At which biaxial strain in the (111) plane does the volume per atom of MgTe2 (Pa-3) come to 28.98 Å³, within 0.08 Å³? Calculations with PBEsol, run in GPAW, are used to answer this. Calculations are possible at -1.5, 0, +1.5 and +3 % and at no other setting.

The search begins at 0 %, which gives 28.47 Å³. So far the result is too low. It is known that stretching a crystal usually gives it more volume. The next setting was therefore +3 %, which gave 29.53 Å³. A straight line through the two latest results meets the target at about +1.4 %. The setting +1.5 % is taken as nearest and gives 29.01 Å³. With this, the target of 28.98 Å³ is matched within the tolerance. The search ends here.